## Selection by defect formation energy from oxygen interstitials in crystals that contain aluminium

Among 15 oxygen interstitials in crystals that contain aluminium, which one has a defect formation energy of -5.67 eV to within 0.30 eV? I find out by calculating candidates one by one with MACE-MPA-0, in MACE 0.3.16. The maximum shift of a host atom of each candidate is known from earlier calculations and is listed below.

```
candidate       crystal structure                                                                   defect  max. shift of a host atom (Å)
ZnAl2S4                    spinel                                         O interstitial, cell of 29 atoms                           0.68
Al2GaAsP2                    Imm2                                         O interstitial, cell of 31 atoms                           0.50
Al3InO6                        R3                                         O interstitial, cell of 41 atoms                           0.71
ScAl3In2N6                   P3m1                                         O interstitial, cell of 37 atoms                           0.60
Al2Cu                   CdI2 type                                         O interstitial, cell of 28 atoms                           0.42
Al5GaN6                      P3m1                                         O interstitial, cell of 49 atoms                           0.54
GaAl3N4                      R-3m                                         O interstitial, cell of 33 atoms                           0.69
AlP                          Imm2  O interstitial, −1% biaxial strain in the (110) plane, cell of 33 atoms                           0.52
Sr3TaAl3Si2O14               P321                                         O interstitial, cell of 47 atoms                           1.05
ZnAl2O4                    spinel                                         O interstitial, cell of 29 atoms                           0.73
GaAlN2                       P3m1                                         O interstitial, cell of 49 atoms                           0.52
Ti2Al5                       R-3m                                         O interstitial, cell of 29 atoms                           0.05
Al2Pt                antifluorite                                         O interstitial, cell of 25 atoms                           0.20
Ta2AlCu                      Pmmm                                         O interstitial, cell of 33 atoms                           0.39
Al3SbAsP                     P3m1                                         O interstitial, cell of 25 atoms                           0.51
```

For oxygen interstitials in crystals that contain aluminium, earlier results show that a higher defect formation energy mostly comes with a larger maximum shift of a host atom. This guides my choice among the candidates. The first candidate is the O interstitial in Al2Cu, and its defect formation energy comes out as -3.99 eV. The value exceeds the target. Next comes the O interstitial in Al2Pt, with a smaller maximum shift of a host atom of 0.20 Å, and it gives -1.48 eV. Contrary to the rule of thumb, the O interstitial in Al2Pt lands further from the target. The maximum shift of a host atom evidently does not decide everything, and the search goes on. To bring the value down I take the O interstitial in Ti2Al5, whose maximum shift of a host atom of 0.05 Å is smaller. It yields -5.64 eV. With this result the crystal matches the target, and I stop.